Finding the biaxial strain in the (001) plane that gives SiGe4Sn3 (P-43m) a desired minimum direct gap

Calculations with LAK in VASP 6.6.1 are used to determine the biaxial strain in the (001) plane at which SiGe4Sn3 (P-43m) reaches a minimum direct gap of 0.532 eV, allowing a deviation of 0.020 eV. Before these calculations were carried out, the crystal structures had been relaxed with a different method, PBEsol. Calculations are available only at -2.4, -1.2, 0 and +1.2 %, so the answer can be given only in terms of these settings.

The search begins at -2.4 %, where the calculation yields 0.583 eV.

With the first run at one end of the range producing a value that was too high, only settings lying on one side were left to examine. Of these, 0 % came next, and the result was 0.491 eV.

A linear estimate based on the last two runs puts the target near -1.1 %. Since the closest setting available is -1.2 %, the run is made there, with a result of 0.542 eV.

The result is thus within the tolerance, which concludes the search after three runs.